This problem asks for the biaxial strain in the (010) plane that brings the in-plane stress of Mg2Zn3O5 (Imm2) to −6.401 GPa, within 0.600 GPa. Each run is a PBEsol calculation in VASP. Only the settings -3, -1.5, +1.5 and +3 % are available for the runs.

The search begins at −1.5 %, where the result is −3.235 GPa.

The current value is too high. It is known that more stretching needs more tensile stress, so the search continues with −3 %, which yields −6.222 GPa. The target is thus met within the tolerance, and the search concludes after two runs.